Calculations with PBEsol in VASP 6.6.1 are used to find the thickness of a film with (10-10) faces at which the mean nearest-neighbour distance of CdSe (wurtzite) equals 2.569 Å to within 0.001 Å. Only 3.7, 7.4, 11.2 and 14.9 Å are available as settings for the runs.

Run 1 at 14.9 Å: 2.601 Å. Setting 11.2 Å was chosen next. The first run, at the end of the available range, had given a value above the target, which leaves only settings on one side. The run with 11.2 Å gives 2.590 Å. The change was in the right direction but too small, so 7.4 Å is run next and gives 2.572 Å. The value moved toward the target without reaching it. A run further on, at 3.7 Å, yields 2.569 Å. That meets the target of 2.569 Å within the set tolerance, so no further runs are needed.